Selection of a crystal by bulk modulus from crystals of four elements

One candidate at a time, PBEsol calculations in VASP 6.6.1 give the bulk modulus of 14 crystals of four elements, until one reaches 197.3 GPa within 6.0 GPa.

Earlier calculations give the mean nearest-neighbour distance of each candidate, listed below.

| candidate | structure | mean nearest-neighbour distance (Å) |
|---|---|---|
| Cd3HgTe2S2 | P3m1 | 2.61 |
| Mg2HfTiO6 | P4/mmm | 2.07 |
| Zn6Te3SeS2 | P31m | 2.42 |
| Cd3HgSeS3 | P3m1 | 2.55 |
| CsRb3Pd2C4 | Cm | 2.17 |
| Al2CdTe2Se2 | C2 | 2.51 |
| MgCd2Te2Se | Cm | 2.67 |
| BaSrHf2O6 | P4/mmm | 2.22 |
| K2TaAsO6 | Fm-3m | 2.05 |
| AlGaPN | Cm | 2.05 |
| Ga4Sb2AsP | P-42m | 2.47 |
| Ca2ZrTiO6 | P4/mmm | 2.12 |
| Cs2AgAsCl6 | P4/mmm | 2.71 |
| Sr2HfTiO6 | I4/m | 2.10 |

For crystals of four elements, earlier results show that a larger mean nearest-neighbour distance mostly goes with a lower bulk modulus, and the choice of candidates follows this.

First, CsRb3Pd2C4 is calculated: 34.2 GPa. Too low, so we move to a smaller mean nearest-neighbour distance: K2TaAsO6, with 2.05 Å, gives 194.9 GPa. This is within tolerance of the target, 197.3 GPa, so this crystal is the one sought. The search took two runs.